This section finds the biaxial strain in the (0001) plane that gives Cu2Ir (CdI2 type) a density of 14.09 g/cm³, within 0.06 g/cm³. All runs used PBE as implemented in CP2K. Only -4.5, -3, -1.5 and 0 % are available as settings for the runs.

A first calculation at −3 % yields 13.98 g/cm³. It is known that stretching a crystal usually lowers its density. The result so far was too low, so the next setting was −4.5 %. This gave 14.26 g/cm³. The search ended without a setting that meets the tolerance. The results for the neighbouring settings −4.5 % and −3 % bracket the target of 14.09 g/cm³, yet both miss it. −3 % comes closest, at 13.98 g/cm³. A linear fit between the two points crosses the target at about −3.6 %.